Searching films with (100) faces for a target net spin moment per atom

We search 13 films with (100) faces for one with a net spin moment per atom of 0.65 μB within 0.05 μB, calculating the net spin moment per atom with PBEsol in GPAW for one candidate at a time. The table below lists the density of states near the Fermi level of each candidate from earlier calculations.

```
candidate         crystal structure                     film  DOS within 0.2 eV of the Fermi level (states/eV per atom)
MgMnGe(100)                  P4/nmm                    7.7 Å                                                       0.64
CoCu(100)                      C2/m                    4.0 Å                                                       0.93
Nb2Mo3Si10(100)                   –   8 Å, Nb at the surface                                                       0.57
TiMn2Sn(100)                   Ama2                    6.6 Å                                                       1.08
FeCo2Pd2(100)                  C2/m                   10.9 Å                                                       1.02
ScVSn2(100)                  Pmn2_1                    4.2 Å                                                       0.97
Ru3W3Se2O10(100)                  –  10 Å, Se at the surface                                                       0.51
Co2PtIr(100)                  I-4m2                    7.3 Å                                                       1.57
VPd3(100)                    I4/mmm                    7.6 Å                                                       1.01
Co3Pd(100)                     Imm2                    6.4 Å                                                       1.25
TiVO4(100)                    I-4m2                    5.6 Å                                                       0.33
CeNi2Ge2(100)                I4/mmm                    6.1 Å                                                       1.88
Nb2MnCrP2(100)               Pmn2_1                    5.3 Å                                                       0.86
```

For films with (100) faces, earlier results link a higher density of states near the Fermi level to a larger net spin moment per atom in most cases, which directs the search.

The first candidate, Nb2Mo3Si10(100), gives 0.05 μB.

This is too low, so we turn to a crystal with a higher density of states near the Fermi level: TiMn2Sn(100), with 1.08 states/eV per atom, gives 0.79 μB.

The straight line through the last two results meets the target at a density of states near the Fermi level of about 0.98 states/eV per atom, so ScVSn2(100), with 0.97 states/eV per atom, comes next. It gives 0.68 μB.

This crystal meets the requirement, and no further candidates need checking.